Calculations with PET-OMat-S in UPET were run for Y4Sb2S3 (P-6m2) to find the share of Sb replaced by Bi giving a mean nearest-neighbour distance of 2.833 Å, within 0.001 Å. Runs were limited to 0, 25, 50, 75 and 100 %, and the answer was sought among these settings only.

We started at 100 %, which gave 2.840 Å. The first result, obtained at the end of the available range, was too high. Only one direction was left to search, and 50 % was tried next. It gave 2.829 Å. From the last two runs, a linear estimate placed the target near 68 %. We used the closest available setting, 75 %, and obtained 2.835 Å. We found no available setting that gave 2.833 Å within the tolerance. The target fell between the results of the adjacent settings 50 % and 75 %, with 75 % the closer at 2.835 Å. A linear estimate put the crossing near 67 %.